Solution sheet: strain along [001] under uniaxial stress and the volume per atom of Pt2Si (I4/mmm)

The target is a volume per atom of 15.87 Å³ for Pt2Si (I4/mmm), within 0.01 Å³. The setting to vary is the strain along [001] under uniaxial stress. Each run uses PBE in CP2K. We can run the calculation at 0, +0.5, +1 and +1.5 % only.

We begin at +1.5 % and get 15.90 Å³. The current value is too high. Physics tells us that stretching a crystal usually gives it more volume. This points to +1 %, which gives 15.87 Å³. This is within the tolerance of the target value. We stop here after two runs.